**Selecting among crystals that contain rubidium by elastic constant C33**

The aim is to find, among 14 crystals that contain rubidium, a crystal whose elastic constant C33 comes to 80 GPa within 3 GPa. The elastic constant C33 of one candidate at a time is calculated with PET-OMAD-S in UPET. For each candidate, the formation energy is already available from earlier calculations and is collected in the table that follows.

```
candidate	structure	formation energy (eV/atom)
RbAuTe	P6_3/mmc	-0.606
RbTi2PC	P4mm	-0.420
RbLuTe2	R-3m	-1.158
RbInSe2	R-3m	-0.828
RbBa2PCl2	P-6m2	-1.687
RbTiCuN2	P-4m2	-0.653
RbGaSbH	P3m1	-0.328
Rb2HgSnTe4	I-42m	-0.556
RbLuS2	R-3m	-1.724
RbLuSe2	R-3m	-1.558
RbMgBi	P4/nmm	-0.492
Rb2Mg5Sn3	I4/mmm	-0.232
RbSr2AsI2	P-6m2	-1.440
CsRbH2	P4/mmm	-0.183
```

Since earlier results for crystals that contain rubidium show that those with a higher formation energy mostly have a lower elastic constant C33, the formation energy served as a guide in choosing the next candidate.

The first candidate is RbAuTe, which gives 28 GPa. Since the value lies below the target, the search moves to a lower formation energy and takes RbLuSe2 (−1.558 eV/atom), which yields 79 GPa. This crystal is the one that was looked for, and the search stopped here.